**Search over biaxial strain in the (100) plane for a given density of TiAl (P4/mmm)**

The aim is to find the biaxial strain in the (100) plane at which the density of TiAl (P4/mmm) reaches 3.730 g/cm³, to within 0.010 g/cm³. This is answered with PBE calculations in GPAW. The available runs are restricted to -2.4, -1.2, 0, +1.2 and +2.4 %.

The first run, at 0 %, gives 3.827 g/cm³. It is known that stretching a crystal usually lowers its density. With the present value too high, the search therefore moves to +1.2 %, which returns 3.768 g/cm³.

The last two points, joined by a straight line, meet the target at around +2.0 %. Taking the nearest available setting, +2.4 %, the result is 3.709 g/cm³. Linear interpolation between the results for +1.2 % and +2.4 % reaches the target of 3.730 g/cm³ at about +2.0 %, which is not an available setting. Neither neighbour lies within tolerance, and the nearer result is that of +2.4 %, at 3.709 g/cm³.

The following table sets out all of the runs above, in the order in which they were performed.

| strain (%) | density (g/cm³) |
|---|---|
| 0 | 3.827 |
| 1.2 | 3.768 |
| 2.4 | 3.709 |